The search looks for the pressure that brings the change in volume per atom of Pt (fcc) to −1.67 % within 0.09 %, using revTPSS calculations in VASP 6.6.1. Each run must use one of the following settings: 1.5, 3, 4.5 and 6 GPa.

The search starts at 4.5 GPa with a result of −1.48 %. This is too high, and one run does not show which way to go, so a second run is made at 3 GPa. It gives −1.00 %. The last step went the wrong way, so the next run is at 6 GPa, on the other side. It gives −1.94 %. Between 4.5 GPa and 6 GPa, two neighbouring settings, the result passes −1.67 % without either run falling within the tolerance. The best available setting is 4.5 GPa, with −1.48 %, and a linear estimate puts the target at about 5.1 GPa.